Calculations with PBE in Quantum ESPRESSO 7.5 are used to identify the strain along [0001] under uniaxial stress that brings the minimum direct gap of LaScO3 (P6_3/mmc) to 3.36 eV, within 0.01 eV. Prior to these calculations, the structures were relaxed with PBEsol. Calculations can be performed only at the following settings: 0, +1, +2 and +3 %.

The search begins at 0 %, where the result is 3.42 eV. A result above the target at the outermost setting leaves only one direction open for the search. The calculation proceeds to +1 %, which gives 3.39 eV.

Drawing a straight line through the two most recent runs gives an estimate of about +2.0 %. Of the available settings, +2 % lies nearest, and the run there gives 3.36 eV. This value lies within the tolerance, and the search concludes.